## Identifying a crystal with a specified band gap among crystals that contain scandium

The band gap of 10 crystals that contain scandium is calculated one candidate after another with G0W0@PBE in VASP, until one is within 0.2 eV of 5.7 eV. The geometries were taken from earlier relaxations with PBE+D3(BJ).

The following table gives the known mean atomic mass of every candidate.

| candidate | structure | mean atomic mass (u) |
|---|---|---|
| ScCl3 | R-3 | 38 |
| ScGaO3 | P3m1 | 33 |
| LiScBr4 | Cmmm | 62 |
| LaScTe3 | P3m1 | 113 |
| ScNbP2I2 | Pm | 76 |
| ScGaCl6 | R3 | 41 |
| ScInO3 | P3m1 | 42 |
| Sc2Te3 | R-3m | 95 |
| ScInTeSe2 | R3m | 89 |
| ScNbP2Br2 | Pm | 60 |

For crystals that contain scandium, earlier results indicate that the band gap is mostly smaller when the mean atomic mass is higher. This rule guided the next choice.

Starting with LaScTe3, the calculated band gap is 2.0 eV. The value is under the target. Next is LiScBr4, whose mean atomic mass is lower, at 62 u. The result is 4.6 eV. A straight line through the last two results puts the target at a mean atomic mass of about 40 u. Of the crystals left, ScGaCl6 comes nearest, at 41 u, and gives 5.8 eV. This crystal is therefore the one that was looked for.